This search covers 8 crystals that contain scandium. The target is a minimum direct gap of 1.13 eV, with a tolerance of 0.05 eV, and I calculate the candidates singly with HSEsol in the unnamed code. I did not relax the structures in this step. They come from an earlier relaxation with rVV10.

The candidates are listed below with their known values of mean atomic mass.

| candidate | structure | mean atomic mass (u) |
|---|---|---|
| Sc4Te5Se | Cm | 89.68 |
| Sc2CCl2 | P-3m1 | 34.56 |
| ScInGeS4 | R3m | 51.52 |
| Sc2Ge2Te5 | P-3m1 | 97.02 |
| ScCl3 | R-3 | 37.83 |
| Sc2Ge2O5 | P-3m1 | 35.02 |
| ScGeSbS4 | R3m | 52.51 |
| ScGe2SbTe5 | P3m1 | 105.55 |

To choose the next candidate, I relied on earlier results for crystals that contain scandium: in these, a higher mean atomic mass mostly comes with a smaller minimum direct gap.

I started with ScGe2SbTe5. Its minimum direct gap comes out as 0.67 eV. Since the result is too low, I moved to Sc2Ge2Te5, whose mean atomic mass is lower at 97.02 u. The result is 1.12 eV. This crystal is the one that matches the target of 1.13 eV, so the search is complete.